Calculations with SevenNet-l3i5 in SevenNet were made, one candidate at a time, to find which of 10 crystals of space group P4/mmm that contain silicon had a Young's modulus of 75.3 GPa within 8.0 GPa.

The candidates, with their formation energy from earlier calculations, were as follows.

```
candidate   formation energy (eV/atom)
Sr2SiGeO6                      -2.4398
TiCo2RuSi8                     -0.3942
BaSc4Si3                       -0.4929
BaAl4Si3                       -0.1551
Ca6SiGeO2                      -1.5222
La2MgSiO6                      -3.0143
Ni3PtSi8                       -0.3947
Ca6SiSnO2                      -1.5497
NaLaSi2O6                      -2.6499
Ni3RuSi8                       -0.3975
```

The candidates were ordered using earlier results for crystals of space group P4/mmm that contain silicon: in those, a higher formation energy mostly meant a lower Young's modulus.

First, Ni3PtSi8 was calculated: 63.7 GPa. Since the value fell short of the target, BaSc4Si3, with its lower formation energy of -0.4929 eV/atom, was taken next, giving 70.2 GPa. The crystal sought had been found, after two runs.